### Picking a crystal from crystals of space group Fm-3m by its effective electron mass

I looked for a crystal among 14 crystals of space group Fm-3m with an effective electron mass of 0.604 mₑ, give or take 0.010 mₑ. Each candidate was calculated in turn with r2SCAN in VASP.

I collected the minimum direct gap of the candidates from earlier calculations in this table:

| candidate | minimum direct gap (eV) |
|---|---|
| Na3ScF6 | 6.6 |
| Li2NbBiO6 | 1.5 |
| LaScAl2O6 | 2.1 |
| K2SnBr6 | 1.6 |
| Sr2HfSnO6 | 4.9 |
| KInAg2F6 | 3.2 |
| Rb2KScF6 | 7.4 |
| Rb2NaSbCl6 | 3.6 |
| Mg2ZrHfO6 | 1.5 |
| Cs2SnCl6 | 3.2 |
| ZrHfPb2O6 | 2.9 |
| Cs2AgBiCl6 | 3.2 |
| MgSn2TeO6 | 2.6 |
| Rb2PtI6 | 0.6 |

I chose the next candidate using a trend from earlier results for crystals of space group Fm-3m: where the minimum direct gap is larger, the effective electron mass is mostly larger as well. The search starts at ZrHfPb2O6, whose effective electron mass is 0.287 mₑ. Since the result is below the target, I picked Na3ScF6, with a larger minimum direct gap of 6.6 eV. Its result is 0.605 mₑ. That matches the target of 0.604 mₑ within the tolerance, so this crystal is the one, found after two runs.